Search for SrHfCO (R3m): at what biaxial strain in the (0001) plane is the band gap equal to 0.941 eV, within 0.010 eV? Each run is an r2SCAN+rVV10 calculation in VASP. The calculations use structures relaxed beforehand with PBE. Runs are available only at -2.4, -1.6, -0.8 and 0 %.

At 0 %, the first run gives 1.212 eV.

Since the first value was too high and came from an end setting, the search can only move one way. It moves to −1.6 %, which gives 1.031 eV.

The last two runs, joined by a straight line, point to about −2.40 %. The closest available setting is −2.4 %, which gives 0.934 eV.

This is within the tolerance. The search ends.